# Finding the share of Cl replaced by Br at which SrHCl (P4/nmm) reaches a given transverse speed of sound

We searched for the share of Cl replaced by Br that brings the transverse speed of sound of SrHCl (P4/nmm) to 2.600 km/s within 0.020 km/s, using PET-OMAD-S in UPET 0.3.1. The calculations are limited to 0, 25, 50, 75 and 100 %.

The run at 50 % comes first and gives 2.269 km/s. That is too low, and one run does not show which way to go, so a second run follows at 25 %. It gives 2.502 km/s. Right direction, too short a step. Going on to 0 % gives 2.588 km/s. This lies close enough to the target of 2.600 km/s, and the search is complete after three runs.